**Adjusting strain along [110] under uniaxial stress to reach a target product of resistivity and mean free path in ZrC (rock salt)**

Target for this search: a product of resistivity and mean free path of 30.45 ×10⁻¹⁶ Ω m² for ZrC (rock salt), within 0.10 ×10⁻¹⁶ Ω m², set by choosing the strain along [110] under uniaxial stress. The runs are done with r2SCAN in the unnamed code. The available settings are -1.5, 0, +1.5 and +3 %, and runs at settings in between are not possible.

A first run at -1.5 % comes out at 32.50 ×10⁻¹⁶ Ω m². Starting from an end setting gave a result that is too high. The search therefore proceeds in the one direction left open, to +1.5 %, where the result is 31.26 ×10⁻¹⁶ Ω m². Following a linear estimate from the last two results, the target lies near +3.5 %, so the next run is at +3 %. It gives 30.44 ×10⁻¹⁶ Ω m². The target is reached at +3 %, with 30.44 ×10⁻¹⁶ Ω m². In total, three runs were needed.